Question: at what strain along [010] under uniaxial stress does the volume per atom of Zr3GeO8 (Immm) reach 12.022 Å³, within 0.020 Å³? I answered this with PET-MAD-S 1.6 calculations in UPET. The setting can only take the values -2, -1, 0, +1 and +2 %.

The initial calculation at 0 % gives 11.935 Å³.

The last value is too low, and stretching a crystal usually gives it more volume. The next setting is therefore +1 %, with a result of 12.026 Å³. The target was 12.022 Å³, and this result is within the tolerance, which ends the search.